# On the biaxial strain in the (001) plane required for a given density of states near the Fermi level in Au2PbSbP (Amm2)

The aim is to find the biaxial strain in the (001) plane at which Au2PbSbP (Amm2) has a density of states near the Fermi level of 0.40 states/eV per atom, to within 0.01 states/eV per atom. Calculations were carried out with WC in SIESTA. The crystal structures used here had previously been relaxed with PBE. Results can be obtained at 0, +1.5, +3 and +4.5 %, but not at intermediate or further settings.

A first calculation at +3 % gives a value of 0.43 states/eV per atom.

A second run at 0 % is needed to find the direction, since the value so far is too high. It returns 0.37 states/eV per atom.

According to a straight line through the last two values, the target should be met at roughly +1.5 %. The run at +1.5 %, the nearest setting available, gives 0.40 states/eV per atom.

The tolerance is satisfied with this run, which concludes the search after three runs.